Among 10 crystals of space group P3m1 that contain sulfur, we look for one whose density equals 6.456 g/cm³ within 0.080 g/cm³. CP2K calculates the density at the LDA level for one candidate at a time.

The following table gives the mean atomic mass of every candidate.

| candidate | mean atomic mass (u) |
|---|---|
| Mg2SeS | 39.91 |
| GaTlSeS | 96.28 |
| Sn3SeS5 | 66.16 |
| HgPbS2 | 117.98 |
| TiSnTeS3 | 65.06 |
| ZnHgTeS | 106.41 |
| Hg6TeSeS4 | 128.20 |
| In4TeSeS2 | 91.25 |
| Ti2Se3S | 60.78 |
| Zn3HgSe2S2 | 77.35 |

The choice draws on earlier results for crystals of space group P3m1 that contain sulfur: where the mean atomic mass is higher, the density is mostly higher as well. The first calculation, for TiSnTeS3, returns a density of 4.945 g/cm³. That is too low, so the next candidate has a higher mean atomic mass: GaTlSeS, at 96.28 u. It gives 6.507 g/cm³. That result matches the target within the tolerance, and this crystal is the one the search looks for.